Among 9 films that contain oxygen, we look for one with an ionisation energy of 8.033 eV, within 0.100 eV, calculating each candidate separately with HSE06@PBE in GPAW 26.7.0. The crystal structures had been relaxed with PBE before these calculations.

Earlier calculations give the band gap for every candidate, as shown in the table.

```
candidate          crystal structure                    film  band gap (eV)
SnPbO2(110)                     Imma                   7.9 Å            2.1
Y2Te2O(11-20)                  P-6m2                   6.0 Å            1.6
Na2Nb2SeO5(10-11)                  –  9 Å, Se at the surface            3.8
LaBO3(010)                    P2_1/m                   5.1 Å            5.9
NaInO2(10-10)                   R-3m                   5.7 Å            2.1
ZnO(10-10)                  wurtzite                  14.2 Å            2.4
GeO2(100)                       Pbcn                   8.8 Å            3.3
CaHfO2F2(11-20)                  R3m                   5.6 Å            6.1
Na4ZrCO6(100)                     C2                   4.7 Å            3.9
```

Earlier results for films that contain oxygen show that those with a larger band gap mostly have a higher ionisation energy. This guides the choice of candidates.

The search begins with SnPbO2(110). Its ionisation energy is 5.115 eV.

Since the value is too low, we turn to LaBO3(010), with a larger band gap of 5.9 eV. The result is 7.727 eV.

Too low. A larger band gap should help, so CaHfO2F2(11-20) (6.1 eV) comes next and yields 8.451 eV.

The search ends here without a match. From the results so far and the rule that guided the search, the wanted crystal should have a band gap between 5.9 eV and 6.1 eV, but none of the untried candidates falls in that range. The closest result came from LaBO3(010), at 7.727 eV.